Which of the 13 crystals of space group Cmmm has a mean nearest-neighbour distance of 2.326 Å, to within 0.030 Å? The mean nearest-neighbour distance is calculated for one candidate at a time with LDA in SIESTA 5.4.2. Below, the candidates are listed together with their mean atomic mass, which is known beforehand.

```
candidate,mean atomic mass (u)
Hf3TiC4,79
TiIrO4,51
Te,128
WSi,106
Fe4Co3Ni,57
MgZn4CdO6,41
BaCa2Ti3O9,34
MnW,119
ZrTiO4,34
TaMo3,117
Si3GeO8,24
AlMo,61
TiMo,72
```

Earlier results for crystals of space group Cmmm show that those with a higher mean atomic mass mostly have a larger mean nearest-neighbour distance, and this guides the choice of the next candidate.

First, Hf3TiC4 is calculated, giving 2.237 Å.

Since the value is too low, TaMo3 is tried next because of its higher mean atomic mass of 117 u. Its result is 2.694 Å.

Too high. The next choice is WSi, whose mean atomic mass of 106 u is lower, and it yields 2.529 Å.

The search ends here without a match. On the basis of the results so far and the rule guiding the search, the wanted crystal should have a mean atomic mass between 79 u and 106 u, but none of the candidates not yet calculated falls in that range. The closest result was that of Hf3TiC4, at 2.237 Å.